The task is to find, among 11 crystals that contain cadmium, one with a Debye temperature of 127.6 K within 7.0 K. Each candidate is calculated in turn with PET-OMAD-S in UPET 0.3.1.

The table gives the known mean atomic mass of the candidates:

```
candidate,structure,mean atomic mass (u)
CaCd2P2,P-3m1,65
Cd3HgS4,P-43m,83
Mg3CdTe4,Pm,87
GaCd3Pt2,Pn-3m,133
Cd2TeS,P3m1,96
LiCdP,half-Heusler,50
ZnCdO2,P3m1,52
Cd4Se3S,Cm,90
LiCdSn,P6_3/mmc,79
Cd2SeS,P-4m2,84
CdAu3,Cu3Au type,176
```

Among crystals that contain cadmium, a higher mean atomic mass has mostly gone with a lower Debye temperature in earlier results, so the search uses this as a guide.

Candidate one, Cd2TeS, has a Debye temperature of 161.4 K. That is too high, so a crystal with a higher mean atomic mass comes next: GaCd3Pt2, with a mean atomic mass of 133 u. It gives 127.7 K. This is the crystal that was looked for, so the search ends here.